Which of the crystals of two elements has the wanted volume per atom

Using LAK in VASP, we calculate the volume per atom of candidates from a set of 12 crystals of two elements, one at a time, until one lies within 0.700 Å³ of 12.887 Å³. Before starting, here is the mean atomic mass of every candidate, taken as known.

\begin{tabular}{lrr}
\hline
candidate & structure & mean atomic mass (u) \\
\hline
HgSe & zinc blende & 139.78 \\
BP & zinc blende & 20.89 \\
In2Pd3 & R-3m & 109.78 \\
ZrMo2 & cubic Laves & 94.37 \\
V3Si & Pm-3n & 45.23 \\
VNi3 & I4/mmm & 56.76 \\
TaAl5 & P6\_322 & 52.64 \\
ReO3 & ReO3 type & 58.55 \\
NbW & Cmmm & 138.37 \\
CoSb3 & Im-3 & 106.05 \\
SiSn & R3m & 73.40 \\
GaSi & I-4m2 & 48.90 \\
\hline
\end{tabular}

We can use a trend from earlier results here. For crystals of two elements, those with a higher mean atomic mass mostly also have a larger volume per atom. The search begins with HgSe. Its volume per atom is 31.539 Å³. The value is above the target, so we go to a lower mean atomic mass. BP, with 20.89 u, gives 11.809 Å³. Too low. We pick V3Si, whose mean atomic mass is higher at 45.23 u, and obtain 13.274 Å³. That matches the target within the tolerance, and the search ends with this crystal.